We search 13 crystals that contain chlorine for a volume per atom of 35.28 Å³, within 0.40 Å³. Each candidate is calculated in turn with PBEsol in Quantum ESPRESSO. We already know the mean atomic mass of every candidate. The values are listed here.

```
candidate	mean atomic mass (u)
LaBrCl2 (Pm)	72.4
CsRbInAgCl6 (F-43m)	65.4
Ca3PCl3 (Pm-3m)	36.8
Ba4Cl5F3 (P-43m)	65.3
Cs4MnAs2Cl12 (R-3m)	61.1
Ba2Cl3F (Pn-3m)	66.7
BaZrCl2O2 (P4mm)	55.2
CsRbSnCl6 (F-43m)	61.1
Li4PCl (R-3m)	15.7
Na5Cl4F (I4/mmm)	27.6
NaCl (rock salt)	29.2
CsPbCl3 (R3m)	89.3
RbAg3Cl4 (Pm-3m)	68.9
```

Among crystals that contain chlorine, earlier results link a higher mean atomic mass to a larger volume per atom in most cases. This guides the search. The first candidate is Ba4Cl5F3. Its volume per atom comes out at 27.77 Å³. This lies below the target. We therefore try CsPbCl3, whose mean atomic mass is higher, at 89.3 u. Its result is 35.32 Å³. This is the crystal that was looked for. The search took two runs.